### Choice of pressure for a target lattice parameter a of AlGa2P2N (Imm2)

The aim is to find the pressure at which the lattice parameter a of AlGa2P2N (Imm2) reaches 3.57 Å, within 0.01 Å. Calculations with PBE in Quantum ESPRESSO are used. Only the settings 0, 5, 10 and 20 GPa are accessible to the calculations.

At 0 GPa, the first run yields 3.64 Å. The current value is too high, and pressure usually shortens the lattice parameters. The search therefore moves to 5 GPa, which yields 3.60 Å. By linear estimate from the last two runs, the target lies at about 8.8 GPa. The run at 10 GPa, the nearest setting available, gives 3.57 Å. The result is within tolerance, which ends the search after three runs.